To determine the share of Al replaced by In at which Al5GaN6 (P31m) attains a band gap of 3.61 eV, within 0.20 eV, a series of PBEsol calculations was carried out in VASP 6.6.1. Calculations are available only at 0, 20, 60, 80 and 100 %, so the search is confined to these settings.

At 80 %, the initial run yields 0.62 eV. To learn how the value responds, a second run at 60 % follows the first, too low, result. It gives 1.10 eV. The last step went in the right direction but not far enough, so the next calculation is made further on, at 20 %. It gives 2.73 eV. Since the change was in the right direction but too small, a run at 0 % follows, which gives 3.72 eV. This is close enough to the target of 3.61 eV, and the search ended after four runs.